# Finding the biaxial strain in the (0001) plane that gave ZrTiN2 (R-3m) a set volume per atom

Task: find the biaxial strain in the (0001) plane at which the volume per atom of ZrTiN2 (R-3m) reached 10.978 Å³, within 0.020 Å³. Calculations were run with PBE in VASP 6.6.1. The runs were limited to -0.8, 0, +0.8 and +1.6 %. No other settings were possible.

Started at -0.8 %. Result: 10.778 Å³.

Result too low. Because stretching a crystal usually gives it more volume, the search moved to +0.8 %, which returned 10.987 Å³.

The result lay within the tolerance, so the search stopped there.